## Films with (110) faces screened for electron affinity

We look for an electron affinity of 1.562 eV, within 0.100 eV, among 12 films with (110) faces. Each candidate gets its own LDA calculation in GPAW. Below are the candidates with their band gap, taken from earlier calculations.

\begin{tabular}{lrrr}
\hline
candidate & crystal structure & film & band gap (eV) \\
\hline
KNaH2(110) & P4/mmm & 10.3 Å & 2.542 \\
K2Se3(110) & Cmc2\_1 & 17.9 Å & 0.772 \\
RbKCl2(110) & P4/mmm & 6.3 Å & 4.795 \\
GaP(110) & zinc blende & 11.5 Å & 0.986 \\
ZnSnP2(110) & I-42d & 3.9 Å & 1.044 \\
Si(110) & diamond & 9.6 Å, H-capped & 0.923 \\
CuPN2(110) & I-42d & 4.6 Å & 1.554 \\
CdTe(110) & zinc blende & 6.8 Å & 1.435 \\
CsCl(110) & CsCl type & 14.0 Å & 4.556 \\
ZnSe(110) & zinc blende & 7.9 Å & 1.881 \\
InCuTe2(110) & I-42d & 6.5 Å & 0.164 \\
SrO(110) & rock salt & 3.6 Å & 1.920 \\
\hline
\end{tabular}

We rely on a trend seen in films with (110) faces. There, the electron affinity is mostly smaller when the band gap is larger. The trend applies only to films with (110) faces.

We start with Si(110), which gives 3.872 eV. Since the result is too high, the next choice is KNaH2(110), with a larger band gap of 2.542 eV. The calculation gives 1.350 eV. A linear estimate from the last two results points to a band gap of about 2.406 eV. The closest candidate left is SrO(110), with 1.920 eV. Its result is 1.580 eV. This crystal is the one we were looking for. The search ends after three runs.